# Selecting a crystal from crystals with the rock-salt structure by its minimum direct gap

This search looks among 12 crystals with the rock-salt structure for one whose minimum direct gap is 5.9 eV within 0.2 eV, calculating candidates one by one with LDA (VWN) in FLEUR. The calculations start from structures that had already been relaxed with PBE.

The table below gives the known mean atomic mass of each candidate.

\begin{tabular}{lr}
\hline
candidate & mean atomic mass (u) \\
\hline
MgS & 28.18 \\
PbSe & 143.09 \\
ZnO & 40.69 \\
PbTe & 167.40 \\
BaS & 84.70 \\
BaSe & 108.15 \\
PbS & 119.63 \\
NaBr & 51.45 \\
BaO & 76.66 \\
RbF & 52.23 \\
NaF & 20.99 \\
BaTe & 132.47 \\
\hline
\end{tabular}

For crystals with the rock-salt structure, earlier results indicate that the minimum direct gap is mostly smaller where the mean atomic mass is higher, and the search made use of this.

The first calculation, for PbSe, yields 0.3 eV. The result is below the target, so NaF, with a lower mean atomic mass of 20.99 u, is calculated next and gives 5.8 eV. This is the crystal that was sought, and the search ends here.